The aim is to find the pressure at which the density of HgPSe2 (R-3m) reaches 7.41 g/cm³, within 0.01 g/cm³. Calculations with PBE in VASP are used to answer this. Only the settings 0, 0.5, 1 and 1.5 GPa were available for the runs.

Starting from 1 GPa, the first result is 7.36 g/cm³. At this point the result is too low. It is known that pressure raises the density. This points the search toward 1.5 GPa, where the value is 7.42 g/cm³. That value is close enough to the target of 7.41 g/cm³, and no further runs are needed.